Finding the biaxial strain in the (001) plane that gives NaF (rock salt) a chosen band gap

The biaxial strain in the (001) plane is varied until the band gap of NaF (rock salt), calculated with HSE06@PBE in GPAW, lies within 0.020 eV of 8.825 eV. These calculations use structures previously relaxed with r2SCAN. The choice is limited to -2, -1, 0, +1 and +2 %, since runs are possible only there.

At 0 %, the first run gives 8.738 eV. The result lies below the target, and one run cannot tell which way to move. Trying -2 % gives 8.932 eV. A straight line through the last two runs reaches the target at about -0.9 %. The nearest available setting, -1 %, gives 8.834 eV. This meets the target of 8.825 eV within the tolerance after three runs.